LDA calculations in ABINIT are used to find the number of layers that gives BN (Fmm2) a band gap of 3.50 eV. A result within 0.05 eV counts as a match. Structures were relaxed beforehand with rev-vdW-DF2. The settings that can be computed are 1, 2, 3 and 5 layers.

The first calculation is done at 3 layers. It gives 3.70 eV. The result is too high. With only one point, the direction is unknown. A second run at 1 layer gives 4.57 eV. Wrong direction. The search switches to 5 layers. There the value is 3.50 eV. This lies close enough to the target of 3.50 eV. The search stops after three runs.